Using TM in VASP, we look for the biaxial strain in the (10-10) plane that gives AlAgO2 (R-3m) a volume per atom of 11.12 Å³, within 0.02 Å³. For this question the available settings are 0, +0.8, +1.6 and +2.4 %, and the answer must be drawn from among them.

The search starts at +2.4 %, where the calculation gives 11.40 Å³.

The value so far is too high. Since stretching a crystal usually gives it more volume, the next setting lies on the side that corrects this, and it is +0.8 %. It gives 11.13 Å³. That is within the tolerance, and the search stops here.